### Share of Sn replaced by Ta required for a target volume per atom of GeSn3O8 (I-42m)

Target: a volume per atom of 11.36 Å³ for GeSn3O8 (I-42m), within 0.02 Å³, set by share of Sn replaced by Ta. Runs use MACE-MPA-0 in MACE 0.3.16. The choice of setting is restricted to 0, 33.3, 66.7 and 100 %.

At 66.7 %, the first result is 11.47 Å³. Too high. One run gives no direction, so a second is made at 100 %: 11.63 Å³. A linear estimate from the last two runs puts the target near 44 %. The closest setting available is 33.3 %, which gives 11.35 Å³. This meets the target within the tolerance, and no further runs are needed.